We search 11 crystals of space group Imm2 for a mean nearest-neighbour distance of 2.1343 Å within 0.0300 Å, calculating each candidate separately with PBEsol in the unnamed plane-wave code. The table below lists the mean atomic mass of each candidate, which is already known.

| candidate | mean atomic mass (u) |
|---|---|
| Zr2SiGeO8 | 34 |
| Al5AsP3N | 32 |
| Hg3SeS2 | 124 |
| GaB2PN2 | 25 |
| NaLi3Cu4O4 | 30 |
| MgCdHg3Te5 | 138 |
| CuSiO3 | 28 |
| FeCoNi | 58 |
| In5SbAs4 | 100 |
| WMoN2 | 77 |
| Ga2InSbAs2 | 88 |

In earlier results, crystals of space group Imm2 whose mean atomic mass is higher mostly show a mean nearest-neighbour distance that is larger. The choice of candidates relies on this.

1. For GaB2PN2, the first candidate, the calculation yields 1.6017 Å.
2. To raise the value, the next candidate is WMoN2, with a higher mean atomic mass of 77 u. It gives 2.1539 Å.

The result falls within the tolerance of the target, so this crystal is the one sought, found after two runs.